### Target mean nearest-neighbour distance of MnFeCo3Ni3 (P-4m2) via control of biaxial strain in the (001) plane

The question is at which biaxial strain in the (001) plane the mean nearest-neighbour distance of MnFeCo3Ni3 (P-4m2) equals 2.4668 Å, to within 0.0004 Å. It is answered by PET-OMat-S calculations carried out in UPET 0.3.1. Runs are available only at the following settings: 0, +1.2, +2.4 and +3.6 %.

Run 1, at 0 %: 2.4760 Å. Run 1 was made at an extreme setting, and its result was too high. The search therefore continues on one side only, with +1.2 %. Result: 2.4721 Å. A straight line through the two most recent results crosses the target at approximately +2.8 %. Calculated at +2.4 %: 2.4689 Å. The last two results, joined by a straight line, put the target near +3.2 %. The run is made at +3.6 %, the closest available setting, and gives 2.4670 Å. The search is terminated: the tolerance is satisfied after four runs.